**Selection from films with (11-20) faces by electron affinity**

Calculations with PBE+D4 in CP2K are made one candidate at a time to find which of 11 films with (11-20) faces has an electron affinity of 3.2 eV, within 0.1 eV. All structures were relaxed with PBE before these calculations. Values of band gap for all candidates are available from previous calculations:

\begin{tabular}{lrrr}
\hline
candidate & crystal structure & film & band gap (eV) \\
\hline
TeO3(11-20) & R-3c & 10.1 Å & 0.16 \\
BaMg2P2(11-20) & P-3m1 & 6.6 Å & 0.74 \\
AlGa3SbAs3(11-20) & P3m1 & 4.1 Å & 1.72 \\
HgCdSe2(11-20) & P3m1 & 6.6 Å & 1.45 \\
NaAuTe(11-20) & P6\_3/mmc & 9.4 Å & 1.93 \\
Sb(11-20) & R-3m & 6.6 Å & 0.29 \\
Al5As3P2(11-20) & R3m & 8.0 Å & 1.27 \\
ZnHgTeSe(11-20) & R3m & 4.4 Å & 1.83 \\
AlGaPN(11-20) & R3m & 3.5 Å & 0.74 \\
Al4GaP5(11-20) & R3m & 7.8 Å & 1.44 \\
GaCuAsBr(11-20) & R3m & 8.1 Å & 1.31 \\
\hline
\end{tabular}

Among films with (11-20) faces, those with a larger band gap have mostly had a smaller electron affinity in earlier results, and the search uses this as a guide.

The calculation for Sb(11-20), chosen first, gives an electron affinity of 4.5 eV. With the result too high, the search turns to a larger band gap. AlGaPN(11-20), with 0.74 eV, gives 4.1 eV. A linear estimate based on the last two results points to a band gap of about 1.75 eV, and AlGa3SbAs3(11-20), the nearest remaining candidate at 1.72 eV, yields 3.6 eV. Too high. Moving to a larger band gap, the next candidate is NaAuTe(11-20) (1.93 eV), with a result of 3.2 eV. This lies inside the tolerance, which identifies this crystal as the one sought.